Looking through crystals of space group P-3m1 for a given basal-plane Drude plasma energy

We have 10 crystals of space group P-3m1 and want one whose basal-plane Drude plasma energy is 6.6 eV, plus or minus 0.2 eV. One candidate at a time, we calculate it with r2SCAN in the unnamed code.

The table below lists the volume per atom for every candidate, taken from earlier calculations.

| candidate | volume per atom (Å³) |
|---|---|
| Sc2HfN3 | 11.4 |
| Ti3Cu2Mo | 14.7 |
| Ti3CN2 | 9.7 |
| Ti3Al2Mo | 15.9 |
| Hf3CN2 | 11.9 |
| Zr3CN2 | 12.4 |
| Ti3MoGe2 | 15.3 |
| Ti3MoSi2 | 14.8 |
| Sc2TiN3 | 10.6 |
| Sc2ZrN3 | 11.6 |

For crystals of space group P-3m1, the volume per atom and the basal-plane Drude plasma energy have mostly moved in opposite directions in earlier results: a larger volume per atom, a lower basal-plane Drude plasma energy. That tells us where to look next.

1. For the first run we take Sc2TiN3 and get 5.0 eV.
2. We're under the target, so the next candidate should have a smaller volume per atom. Ti3CN2 has 9.7 Å³, and it comes out at 6.6 eV.

The result for Ti3CN2 is 6.6 eV, which meets the target after two runs altogether.